**Search over strain along [0001] under uniaxial stress for a target band gap in Al5SbAs4 (R3m)**

The question is at which strain along [0001] under uniaxial stress the band gap of Al5SbAs4 (R3m) reaches 0.671 eV, within 0.006 eV. Calculations with PBE in SIESTA answer it. The input structures had been relaxed with PBEsol. Runs are available only at -0.8, 0, +0.8 and +1.6 %.

At 0 %, the first run gives 0.653 eV. This is below the target. A second run at +0.8 % is needed to see the trend. It gives 0.618 eV. The step went the wrong way, so the search turns back. The run at -0.8 % gives 0.682 eV. No setting meets the target of 0.671 eV. The two neighbouring settings -0.8 % and 0 % give results on either side of it. Both miss the tolerance. The best available setting is -0.8 %, which gives 0.682 eV. Linear interpolation puts the target near -0.50 %.